For WMoTe4 (single layer), the biaxial strain in its plane is varied until the minimum direct gap reaches 1.177 eV within 0.008 eV, with each run calculated by PBE in GPAW. At settings other than -2.4, -1.2, 0, +1.2 and +2.4 %, no runs could be done.

Starting at 0 % gives a value of 1.072 eV.
This lies below the target. To find out which way to go, a second run is made at +2.4 %, and it gives 0.891 eV.
The last two runs give a linear estimate of about -1.4 %. The nearest setting to this is -1.2 %, where the result is 1.157 eV.
The last step was in the right direction but too short. Continuing to -2.4 % gives 1.177 eV.
The difference from the target is within the tolerance, and the search was complete after four runs.